Finding the pressure that gives WSnO5 (I4mm) a chosen mean nearest-neighbour distance

For WSnO5 (I4mm), we searched for the pressure at which the mean nearest-neighbour distance equals 1.855 Å to within 0.001 Å, using PBE as implemented in GPAW 26.7.0. Runs could be performed only at 0, 3, 6 and 9 GPa.

A first run at 0 GPa gives 1.865 Å. At this point the value is too high. It is known that pressure usually brings the atoms closer together. Following this, we chose 6 GPa, which gives 1.845 Å.

A straight line through the last two runs reaches the target at about 3.0 GPa. The nearest available setting is 3 GPa, which gives 1.855 Å. This is within the tolerance, so the search is complete.